Identifying a crystal with a set formation energy among crystals that contain nickel

The aim is a formation energy of -0.2221 eV/atom (within 0.0400 eV/atom) among 11 crystals that contain nickel. WC calculations in SIESTA 5.4.2 treat one candidate at a time.

The mean atomic mass of each candidate is already known and listed below.

```
candidate           mean atomic mass (u)
NiCu4AgSn2 (Pm)                    82.27
ZnNiB (Pmn2_1)                     44.96
TiNiSi (Pnma)                      44.88
Ni2AgSn (F-43m)                    85.99
InNi4Bi (F-43m)                    93.10
NiPdB (Pmn2_1)                     58.64
Al8Cd2NiPt (P2/m)                  57.87
NiAuSnSb (P3m1)                   124.03
Ni3Pd (Cu3Au type)                 70.62
AlNiCu (P3m1)                      49.74
Ba2CoNiO5 (P4/mmm)                 52.48
```

The choice of candidates relies on a trend from earlier results for crystals that contain nickel: a higher mean atomic mass mostly goes with a higher formation energy.

Starting with TiNiSi yields -0.9101 eV/atom. A higher mean atomic mass is needed, and Ni3Pd (70.62 u) is calculated next, returning 0.0430 eV/atom. From a straight line through the two latest points, the target lies near a mean atomic mass of 63.46 u. We calculate NiPdB, at 58.64 u, and obtain -0.1764 eV/atom. Next comes Al8Cd2NiPt, whose mean atomic mass of 57.87 u is closest to the linear estimate of 56.14 u. Its result is -0.2334 eV/atom. This crystal is the one sought, and the search ends after four runs.